A search among crystals that contain hafnium for a given mean nearest-neighbour distance

Which of 12 crystals that contain hafnium has a mean nearest-neighbour distance of 1.8535 Å, within 0.0300 Å? The mean nearest-neighbour distance is calculated with LDA in GPAW, one candidate at a time. Each candidate is listed below with its mean atomic mass, which is already known.

| candidate | mean atomic mass (u) |
|---|---|
| Hf3SnO8 (P-4m2) | 65 |
| HfSi7C8 (P3m1) | 29 |
| Hf2Co4SiGe (P4/mmm) | 87 |
| ZrHf3O8 (P-43m) | 63 |
| HfTiPb2O6 (P4/mmm) | 74 |
| HfSiGeSnO8 (P-1) | 44 |
| HfGeO4 (P2_1/m) | 53 |
| HfAlNi2 (Heusler) | 81 |
| HfSi2 (Cmcm) | 78 |
| HfTiO4 (P-4m2) | 48 |
| Sc4ZrHfSi2O14 (Cm) | 33 |
| HfS3 (P2_1/m) | 69 |

Among crystals that contain hafnium, those with a higher mean atomic mass have mostly had a larger mean nearest-neighbour distance in earlier results, and the search uses this as a guide.

The calculation for HfS3, chosen first, gives a mean nearest-neighbour distance of 2.3243 Å.

The value lies above the target, so Sc4ZrHfSi2O14, whose mean atomic mass is lower at 33 u, is calculated next. It gives 1.8122 Å.

This is below the target, so the next candidate has a higher mean atomic mass: HfSiGeSnO8, with a mean atomic mass of 44 u. It gives 1.8545 Å.

At 1.8545 Å, the result for HfSiGeSnO8 meets the target. In total, three runs were made.